The question was which of 13 crystals that contain aluminium had a minimum direct gap of 1.860 eV, within 0.100 eV. It was answered by LAK calculations in VASP 6.6.1, one candidate after another. Before these calculations, all structures were relaxed with PBE. The following table lists the mean atomic mass of each candidate, which was known before any calculation.

\begin{tabular}{lr}
\hline
candidate & mean atomic mass (u) \\
\hline
ZrAl2PbO6 (Imm2) & 44.84 \\
AlGaInP3 (Cm) & 50.74 \\
Al3GaSb2P2 (R3m) & 57.02 \\
SrAl2SnO6 (R32) & 35.63 \\
ScAlGa2O6 (Cm) & 30.74 \\
Al2CuAuO4 (P-6m2) & 47.31 \\
SrZrAl2O6 (R32) & 32.88 \\
Y2AlBiO6 (Fm-3m) & 50.98 \\
LaScAl2O6 (P4/mmm) & 33.38 \\
Al2GaAs2P (Imm2) & 50.75 \\
GaAlN2 (I4\_1/amd) & 31.18 \\
AlGaIn2Sb4 (Fmm2) & 101.67 \\
Al5B2As5P2 (R3m) & 42.36 \\
\hline
\end{tabular}

Candidates were chosen using a trend seen in earlier results for crystals that contain aluminium, where a higher mean atomic mass mostly came with a smaller minimum direct gap.

The search started from Al2CuAuO4, which gave 2.628 eV. The value exceeded the target, so the search moved to a higher mean atomic mass, taking Al3GaSb2P2 (57.02 u). It gave 0.213 eV. A linear estimate from the last two results placed the target near a mean atomic mass of 50.40 u. The closest remaining candidate was AlGaInP3, at 50.74 u, which gave 2.437 eV. From the last two results, a straight line pointed to a mean atomic mass of about 52.37 u. The remaining crystal closest to this was Y2AlBiO6, with 50.98 u. Its result was 1.973 eV. The search closed without a result. From the values obtained and the rule that guided the choice of candidates, the mean atomic mass sought lay between 50.98 u and 57.02 u. Of the candidates still untried, none fell between these limits. Among the crystals computed, Y2AlBiO6 was closest, at 1.973 eV.